Tuning the volume per atom of W2B (I4/mcm) by biaxial strain in the (001) plane

Task: find the biaxial strain in the (001) plane at which W2B (I4/mcm) has a volume per atom of 12.05 Å³ ± 0.02 Å³, using PET-OMat-S in UPET 0.3.1. The available settings are -3, -2, -1 and 0 %, and no others.

The run at 0 % comes first and returns 12.43 Å³.

So far the result is too high, and stretching a crystal usually gives it more volume. The search therefore moves to -1 % and obtains 12.30 Å³.

A linear estimate based on the last two runs gives about -2.9 %. The closest setting available is -3 %, with 12.06 Å³.

After three runs, the search ends at -3 % with 12.06 Å³, which meets the target of 12.05 Å³.